The goal is a mean nearest-neighbour distance of 2.561 Å, within 0.001 Å, for GaCuBr4 (single layer), and the setting we vary is the biaxial strain in its plane. All runs use PBEsol in VASP 6.6.1. Runs are only possible at the following settings: 0, +1, +2 and +4 %.

A first run at 0 % comes out at 2.536 Å. Our current value is too low. Physics points the way here: stretching a crystal usually moves its atoms apart. Following that, we moved to +2 % and obtained 2.549 Å. Drawing a straight line through the last two results puts the target near +3.8 %, so we run at +4 %, the closest setting available, and get 2.561 Å. This lies within the tolerance of the target, so the search ends here, after three runs.